# Search over biaxial strain in its plane for a prescribed mean nearest-neighbour distance in W2Se3S (single layer)

Calculations with r2SCAN in GPAW were used to find the biaxial strain in its plane that brings the mean nearest-neighbour distance of W2Se3S (single layer) to 2.4775 Å within 0.0020 Å. The computed settings are restricted to 0, +1.2, +2.4 and +4.8 %.

The initial calculation at 0 % yields 2.4705 Å.

It is known that stretching a crystal usually moves its atoms apart. As the value so far is too low, the next run used +2.4 % and yielded 2.4876 Å.

A straight line through the last two runs reaches the target at about +1.0 %. The nearest available setting is +1.2 %, which gives 2.4788 Å.

This is within the tolerance, and the search ends after three runs.